Which volume per atom gives Cd (bcc) a pressure of 2.3 GPa? A deviation of up to 1.0 GPa is accepted. The pressure is calculated with LDA in the unnamed plane-wave code. The choice of setting is limited to 9.143, 17.884, 18.696, 19.509, 20.318, 21.135, 21.948 and 22.761 Å³.

The first run, at 18.696 Å³, gives 6.5 GPa. So far the result is too high. We know that a smaller volume means a higher pressure. That points to 21.948 Å³, which gives -3.9 GPa. By a linear estimate, the target lies at about 20.01 Å³. The closest available setting is 20.318 Å³, and it gives 0.0 GPa. A linear estimate from the last two points gives about 19.36 Å³. We run the closest available setting, 19.509 Å³, and get 2.7 GPa. The target is 2.3 GPa, and this result lies within the tolerance. We stop here.